**Screening crystals that contain tungsten by density of states near the Fermi level**

Here, 15 crystals that contain tungsten are candidates. One of them should have a density of states near the Fermi level of 0.30 states/eV per atom, within 0.02 states/eV per atom. The candidates are calculated one by one with LDA, using FLEUR. Relaxation of the structures was done beforehand, with PBEsol.

The mean atomic mass is already known for each candidate. It is listed below.

```
candidate    structure  mean atomic mass (u)
VWSi3Ge           Amm2                    65
Pt2WTe6           C2/m                   149
WN            P6_3/mmc                    99
TiW2CN2          P-6m2                    76
ReW2              Fmmm                   185
CrWSi4            C2/m                    58
CoNiIrW           Pmmm                   123
Ta2PtW          P4/mmm                   185
WB2               R-3m                    68
WC            wurtzite                    98
TiWN2             P3m1                    65
Ta2RuW          P4/mmm                   162
TaWSi3Ge          Amm2                    87
ZrW2       cubic Laves                   153
TaCoW2           F-43m                   152
```

Earlier results are available for crystals that contain tungsten. They show that those with a higher mean atomic mass mostly have a higher density of states near the Fermi level, and the candidates are chosen accordingly.

The first candidate is Pt2WTe6. Its density of states near the Fermi level comes out as 0.64 states/eV per atom. The value is too high. The next candidate, WC, has a lower mean atomic mass (98 u). For it, 0.24 states/eV per atom is obtained. From a straight line through the last two results, about 106 u is expected for the mean atomic mass. WN is nearest among those left, with 99 u. It gives 0.31 states/eV per atom. This crystal meets the requirement. The search is finished after three runs.